Goal: a band gap of 1.40 eV, to within 0.06 eV. The candidates are 8 crystals of space group Pmm2. PW91 calculations in GPAW are run for one at a time. Each candidate has a known formation energy. These values come from earlier calculations and are listed below.

```
candidate   formation energy (eV/atom)
KScSn2O6                         −2.01
CdPbTeSe                         −0.39
Al2AsP                           −0.60
Hf2TiNbSi8                       −0.48
TiTa2NbSi8                       −0.34
CdHgTeSe                         −0.37
AlGaSbP                          −0.30
KScHf2O6                         −3.10
```

For crystals of space group Pmm2, earlier results help. When the formation energy is higher, the band gap is mostly smaller. The choice follows this trend.

1. The first candidate is KScHf2O6. Its band gap comes out at 3.62 eV.
2. That is too high. So a crystal with a higher formation energy comes next: Al2AsP, whose formation energy is −0.60 eV/atom. It gives 1.43 eV.

The result matches 1.40 eV within the tolerance. The search among the crystals stops here.